## Si4GeC (Imm2): adjusting strain along [100] under uniaxial stress to reach a chosen mean nearest-neighbour distance

This search fixes the strain along [100] under uniaxial stress for which Si4GeC (Imm2) reaches a mean nearest-neighbour distance of 2.1552 Å, give or take 0.0010 Å. Calculations: PBEsol, VASP. The only settings we can calculate are -3, -1.5, 0, +1.5 and +3 %.

First run at 0 %: 2.1693 Å. The value so far is too high. Since stretching a crystal usually moves its atoms apart, the next run moves to -3 %, which gives 2.1552 Å. The result falls within the tolerance, and the search ends.